Take WSeS (single layer). Which strain along a shortest lattice vector under uniaxial stress gives it a minimum direct gap of 1.58 eV, to within 0.01 eV? We'll find out by running PBE in CP2K. Runs are possible at 0, +0.75, +1.5 and +2.25 %. That's the full list.

Let's begin at 0 %. We get 1.67 eV. The first run used the extreme setting. Its value came out too high. That leaves one direction. We try +0.75 % and get 1.63 eV. Draw a straight line through the last two runs. It hits the target at about +1.69 %. The nearest setting we can use is +1.5 %. There we get 1.59 eV. This one is within the tolerance. So we are finished. It took three runs.